Finding the biaxial strain in the (001) plane that gives Ni2PdPtSi4 (Pm) the wanted volume per atom

Using PBE in VASP, I vary the biaxial strain in the (001) plane until the volume per atom of Ni2PdPtSi4 (Pm) is 13.944 Å³ to within 0.030 Å³. I can only run the calculations at -2, -1, 0, +1 and +2 %.

At -1 % the result is 13.670 Å³. So far the result is too low. I know that stretching a crystal usually gives it more volume, so the next setting to try was 0 %. It gave 13.799 Å³. By a straight line through the last two results, the target lies at about +1.1 %. I ran the nearest setting, +1 %, and got 13.930 Å³. Good enough: the result is within tolerance, and I made three runs in total.